The aim is to find the pressure that brings the lattice parameter c of FePt (P4/mmm) to 3.708 Å within 0.005 Å, using PBE calculations performed in VASP 6.6.1. The available runs are restricted to the settings 0, 5, 10 and 20 GPa.

The search starts at 0 GPa, where the result is 3.767 Å.

It is known that pressure usually shortens the lattice parameters. With the present value too high, the appropriate next setting is 10 GPa, and it gives 3.710 Å. This meets the target within the tolerance, and the search is concluded.